We have 8 crystals that contain vanadium and want the one whose elastic constant C44 is 85.69 GPa, within 2.00 GPa. Each candidate gets its own PBE calculation in CP2K 2026.2, one after another.

From earlier calculations we already know the formation energy of each candidate, which is listed here:

```
candidate     structure  formation energy (eV/atom)
Nb3V3As2            R32                       -0.35
VMn           CsCl type                       -0.28
TaV2        cubic Laves                       -0.11
VGaC2               R3m                        0.36
VNiSi      half-Heusler                       -0.33
TaV3C4            Pm-3m                       -0.53
VRu           CsCl type                       -0.23
V2W         cubic Laves                       -0.04
```

For crystals that contain vanadium, earlier results show that the formation energy and the elastic constant C44 mostly move in opposite directions, with a higher formation energy going along with a lower elastic constant C44, and that guides the search.

1. Beginning with Nb3V3As2, we get an elastic constant C44 of 98.53 GPa.
2. We're above the target, so we pick VMn, whose formation energy of -0.28 eV/atom is higher. That gives 85.75 GPa.

So VMn is our answer, at 85.75 GPa against a target of 85.69 GPa, found in two runs.